Screening of crystals of space group F-43m that contain oxygen for a target minimum direct gap

This section describes a search among 9 crystals of space group F-43m that contain oxygen for a minimum direct gap of 1.510 eV (tolerance 0.100 eV). Candidates were calculated sequentially with PBEsol in CP2K. The atomic positions and cell parameters used were those obtained from a previous PBE relaxation. The table below lists the candidates together with their mean atomic mass, which is known in advance.

```
candidate	mean atomic mass (u)
MgCdCo4O8	35.75
LaTiAlSnO6	42.85
BaSrMgWO6	52.91
ZnCdCo4O8	38.68
CaCdCo4O8	36.87
BaSrZrHfO6	59.07
BaSrHfSnO6	61.81
CdCo4HgO8	48.34
BaSrMgTeO6	47.28
```

For crystals of space group F-43m that contain oxygen, earlier calculations indicate that the minimum direct gap is mostly larger where the mean atomic mass is higher. This relation informed the order in which candidates were examined.

Starting with BaSrZrHfO6, the calculated minimum direct gap is 3.381 eV. Being above the target, this result points to a lower mean atomic mass. BaSrMgTeO6, with 47.28 u, was therefore calculated next and gives 1.555 eV. This crystal meets the requirement, and no further candidates were examined.